Searching crystals of space group P4/mmm for a chosen transverse speed of sound

We look for the crystal among 9 crystals of space group P4/mmm whose transverse speed of sound is 2.183 km/s, within 0.080 km/s, and calculate the transverse speed of sound of one candidate at a time with PBEsol in the unnamed plane-wave code.

Each candidate's mean atomic mass is known in advance, as the following table shows.

<table>
<tr><th>candidate</th><th>mean atomic mass (u)</th></tr>
<tr><td>Zr2TiTaN4</td><td>58.41</td></tr>
<tr><td>TiGa2Ag</td><td>73.80</td></tr>
<tr><td>In2Ni</td><td>96.11</td></tr>
<tr><td>ZrHfV2N4</td><td>53.45</td></tr>
<tr><td>Hf2TaNbC4</td><td>84.86</td></tr>
<tr><td>TiTa4Mo5</td><td>125.14</td></tr>
<tr><td>Al2RhRu</td><td>64.49</td></tr>
<tr><td>SrCaSn2O6</td><td>46.11</td></tr>
<tr><td>Cu2AgRh</td><td>84.47</td></tr>
</table>

The choice follows a trend from earlier results for crystals of space group P4/mmm: those with a higher mean atomic mass mostly have a lower transverse speed of sound.

A calculation for TiGa2Ag, the first candidate, yields 2.672 km/s.

The value lies above the target, and Hf2TaNbC4, with a higher mean atomic mass of 84.86 u, comes next. The calculation yields 4.214 km/s.

For Hf2TaNbC4, the value moves the wrong way despite its mean atomic mass, which shows the limits of the rule of thumb. The search continues. To bring the result down, the next candidate is TiTa4Mo5, whose mean atomic mass of 125.14 u is higher. It gives 2.226 km/s.

The search therefore ends with this crystal, after three runs.